For 11 crystals that contain manganese I look for a volume per atom of 13.70 Å³, allowing 0.20 Å³. The volume per atom is calculated in VASP with PBE+U, one candidate after another.

For every candidate I already have the mean atomic mass, as the following table shows.

```
candidate	mean atomic mass (u)
Mn4Sn2Sb2O13 (P1)	43.3
Mn6O5F7 (C2)	30.1
Na2MnGe2O6 (Fdd2)	31.1
Li2Mn2Ge2O7 (Ama2)	29.3
Ca2ScMnO5 (Ima2)	28.9
Cs3VMn2O8 (P-3m1)	49.1
GdMn4Al4In4 (I4/mmm)	72.6
CsRb2MnF5 (P4/mbm)	50.4
Hf2MnCuF11 (C2/m)	45.6
MnPdO3 (Pmma)	41.9
LaMnGe2O7 (Cmme)	41.0
```

For crystals that contain manganese, earlier results show that a larger volume per atom mostly comes with a higher mean atomic mass. This guides my choice among the candidates. LaMnGe2O7 comes first and gives 12.58 Å³. Since the result lies below the target, I choose a candidate with a higher mean atomic mass. It is Hf2MnCuF11 (45.6 u), and the result is 14.78 Å³. On a straight line through the last two results the target lies at a mean atomic mass of about 43.3 u, so I go to Mn4Sn2Sb2O13, which comes nearest among the rest at 43.3 u. It yields 13.62 Å³. With this result the crystal matches the target, and I stop.